To find the biaxial strain in the (100) plane that gives Cd3HgSe2S2 (Pmm2) an in-plane stress of −0.64 GPa (within 0.10 GPa), I ran a series of PBEsol calculations in GPAW 26.7.0. Only the following settings can be run: -1.5, -0.75, +0.75 and +1.5 %.

The first run, at +0.75 %, gives 0.62 GPa.

So far the result is too high, and because more stretching needs more tensile stress, the search moves to −0.75 %. That run gives −0.62 GPa. That is within tolerance of the target, so the search stops here.